At which biaxial strain in the (0001) plane does the Fermi velocity of HfTiSiC (R3m) reach 4.519 ×10⁵ m/s, within 0.020 ×10⁵ m/s? We answer this with calculations using PBE in GPAW 26.7.0. Runs are available at 0, +1.5, +3 and +4.5 % and at no other settings.

Starting at 0 %, the calculation returns 4.671 ×10⁵ m/s. The value from the first run, made at the end of the range, is too high. The remaining settings all lie on one side, so +1.5 % comes next. It yields 4.521 ×10⁵ m/s. With 4.521 ×10⁵ m/s at +1.5 %, the target is met, and the search is done after two runs.